Adjusting biaxial strain in the (0001) plane to reach a target birefringence in La2O3 (P-3m1)

This search looks for the biaxial strain in the (0001) plane that brings the birefringence of La2O3 (P-3m1) to -0.0003 within 0.0030. All runs use PBEsol in VASP. At present, the calculations can be carried out at -3, -1.5, 0, +1.5 and +3 % only.

Starting at 0 %, the calculation gives -0.0159.

That is too low, and one run does not show which way to go, so a second run follows at -3 %. It gives -0.0485.

Next, +1.5 % is chosen as the setting nearest to +1.4 %, where a straight line through the last two runs meets the target. It gives -0.0009.

With -0.0009 at +1.5 %, the target of -0.0003 is met after three runs.